The pressure at which the mean nearest-neighbour distance of IrSi (Pnma) equals 2.399 Å, to within 0.001 Å, is found by calculations in VASP with r2SCAN. The calculations are restricted to the settings 0, 2.5, 5, 7.5 and 10 GPa.

The search begins at 7.5 GPa, where the value is 2.394 Å. The last result is too low, and pressure usually brings the atoms closer together. Accordingly, 2.5 GPa is tried next. It yields 2.404 Å. A line through the last two points meets the target at about 5.0 GPa. The run at 5 GPa, the nearest setting, yields 2.399 Å. The result lies within the tolerance, and the search stops here, after three runs.